**Screening crystals that contain silicon by their effective electron mass**

Suppose we want a crystal with an effective electron mass of 0.57 mₑ, give or take 0.02 mₑ, among 10 crystals that contain silicon. We calculate the effective electron mass of the candidates one by one with PBE, using CP2K 2026.2. The structures themselves come from an earlier relaxation with PBEsol, not from the method used for the properties.

Earlier calculations already give the band gap of each candidate, as listed in the following table.

```
candidate            band gap (eV)
HfSiGe2O8 (Cmmm)             2.303
TiSi2SnO8 (P3m1)             3.494
Li8SiGeO8 (Amm2)             4.633
SnSiO4 (P6_3)                3.186
Zr2SiN4 (Imma)               0.767
Li2SiSnCO7 (P2_1/m)          3.353
Hf2SiSnO8 (Immm)             2.049
SiGeSn2O8 (P3m1)             1.672
Zn4SiGeO8 (I-4)              2.405
HfTiSi2O8 (I-4m2)            2.582
```

Our choice was guided by earlier results for crystals that contain silicon, which show that those with a larger band gap mostly also have a larger effective electron mass.

The first candidate is TiSi2SnO8, and its effective electron mass comes out as 0.94 mₑ. Since we are above the target, we look for a smaller band gap. For SnSiO4 it is 3.186 eV, and the result is 0.57 mₑ. With this result the crystal meets the requirement, and the search stops.